One candidate at a time, the formation energy of 13 crystals that contain gallium is calculated with PBEsol in Quantum ESPRESSO 7.5 until one comes to -0.33 eV/atom, within 0.02 eV/atom.

Candidates and their volume per atom, from prior calculations:

```
candidate	structure	volume per atom (Å³)
GaAuNCl	R3m	14.9
Ga3AsP2	Imm2	20.9
NbGaPt	half-Heusler	17.9
AlGa2InSb2As2	Pm	27.0
Ga3InN4	P3m1	12.3
Ga4CdAs4S	R3m	23.0
Ga3BiSbP	P3m1	26.6
AlGa4As5	R3m	22.7
AlGaIn2Sb4	P-42m	31.6
AlGaIn2Sb2As2	Cm	28.4
Ga2In3As3P2	Imm2	24.7
TaGaRu2	Heusler	14.3
CaGa2	R-3m	23.6
```

Trend from earlier results, limited to crystals that contain gallium: larger volume per atom, mostly higher formation energy. Candidates are picked accordingly.

Run 1 is NbGaPt. Its formation energy is -0.60 eV/atom. To bring the value up, Ga3BiSbP is taken next, with a larger volume per atom of 26.6 Å³. It gives -0.07 eV/atom. A straight line through the last two results puts the target at a volume per atom of about 22.3 Å³. Of the remaining candidates, AlGa4As5 comes nearest, with 22.7 Å³. It gives -0.34 eV/atom. This crystal meets the criterion, so no further candidates are checked.